Candidates are 12 films with (001) faces. Want ionisation energy at 4.472 eV, within 0.090 eV. PBEsol in VASP, one at a time. Earlier calculations give the band gap of each candidate. They are listed below.

```
candidate      crystal structure                    film  band gap (eV)
C(001)                      Ia-3         8.9 Å, H-capped          2.502
BaCl2(001)                  Pnma                   4.7 Å          5.724
CdSe2O5(001)                C2/c                  13.1 Å          3.127
Zr3Se2O4(001)                  –  8 Å, Se at the surface          0.770
GeTe(001)              rock salt                   8.5 Å          0.356
SiGeN2O(001)                P2_1                  19.2 Å          2.791
CsCl(001)              rock salt                  10.3 Å          4.725
La2SO6(001)                 C2/c                  11.9 Å          3.946
Pb3TeSe2(001)               Immm                  19.8 Å          0.184
Sn(001)                  diamond         8.2 Å, H-capped          0.928
Na4SnS4(001)             P-42_1c                  13.9 Å          2.074
AlSiP3(001)                 Pnma                   6.1 Å          1.133
```

We pick using a trend seen before in films with (001) faces. Those with a larger band gap mostly have a higher ionisation energy. The trend is not assumed beyond films with (001) faces.

1. First candidate: AlSiP3(001). Ionisation energy: 5.174 eV.
2. Over target, so smaller band gap next. Candidate Pb3TeSe2(001), band gap 0.184 eV. Result: 4.433 eV.

This is the crystal we were looking for. The search ends.